Among 14 crystals of space group R-3m, we look for one with a maximum zone-centre phonon frequency without LO shift of 280.28 cm⁻¹, to within 20.00 cm⁻¹. Each candidate is calculated in turn with SevenNet-0, using SevenNet. Each candidate's mean atomic mass is known in advance. Here they are.

| candidate | mean atomic mass (u) |
|---|---|
| Nb7Cu6 | 79.36 |
| Al2Fe5 | 47.60 |
| Co3Cu | 60.09 |
| NaLiBi2F12 | 42.24 |
| YSc4N5 | 33.88 |
| CoNi4Si10 | 38.30 |
| Ta4NbC5 | 87.68 |
| Ca2IN | 55.27 |
| ZnCd4O5 | 59.50 |
| Ba2IN | 103.89 |
| InHg | 157.70 |
| GaIn3H12 | 26.64 |
| RbLuSe2 | 104.59 |
| Al2Ru5 | 79.90 |

Earlier results for crystals of space group R-3m show that those with a higher mean atomic mass mostly have a lower maximum zone-centre phonon frequency without LO shift, and this guides the choice.

The search begins with ZnCd4O5, whose maximum zone-centre phonon frequency without LO shift turns out to be 425.68 cm⁻¹. Too high. The next candidate, Nb7Cu6, has a higher mean atomic mass of 79.36 u and gives 272.42 cm⁻¹. With this crystal the target of 280.28 cm⁻¹ is met, and the search ends after two runs.